Our task is to find the biaxial strain in the (0001) plane at which Sc2GaInO6 (R3) has a volume per atom of 11.67 Å³, within 0.02 Å³. We shall do this by running SevenNet-l3i5 calculations in SevenNet. Each calculation has to use one of the settings listed here: -3.6, -2.4, -1.2 and 0 %.

We begin at 0 %, which gives 11.81 Å³.

At the moment the value is too high. It helps to recall that stretching a crystal usually gives it more volume. Following this, we choose -1.2 %, and the result is 11.67 Å³. The result is close enough to the target value of 11.67 Å³, so no further runs are needed.